Here is our question. At which biaxial strain in the (001) plane does the volume per atom of RbCr5S8 (C2/m) reach 19.31 Å³, within 0.02 Å³? We answer it with r2SCAN calculations in VASP 6.6.1. Keep in mind that only a few settings are available. They are 0, +0.5, +1 and +1.5 %.

We begin at 0 %. The first run gives 19.04 Å³. The current value is too low. Here the physics helps, since stretching a crystal usually gives it more volume. The next setting is therefore +0.5 %. It gives 19.17 Å³.

A straight line through the two latest points crosses the target at roughly +1.04 %. So we go to +1 %, the nearest setting. This gives 19.30 Å³. That is what we wanted. The target of 19.31 Å³ is reached within the tolerance, and the search ends after three runs.